LiNbO3 (R-3c): band gap against pressure

This search varies the pressure for LiNbO3 (R-3c). The target is a band gap of 2.59 eV, give or take 0.01 eV. The calculations use PBEsol in VASP 6.6.1. Runs are possible only at 0, 2.5, 5 and 10 GPa.

A run at 10 GPa comes first. It gives 2.68 eV. The first run sat at the edge of the available settings. Its value came out too high. All remaining candidates lie on one side, and 5 GPa is next. It yields 2.64 eV. A linear estimate from the last two runs points to about −1.3 GPa. We run at 0 GPa, the closest setting available. The result is 2.54 eV. Drawing a straight line through the last two results gives about 2.5 GPa. The nearest setting we can use is 2.5 GPa. There the value is 2.59 eV. This is close enough to the target of 2.59 eV. The search is complete.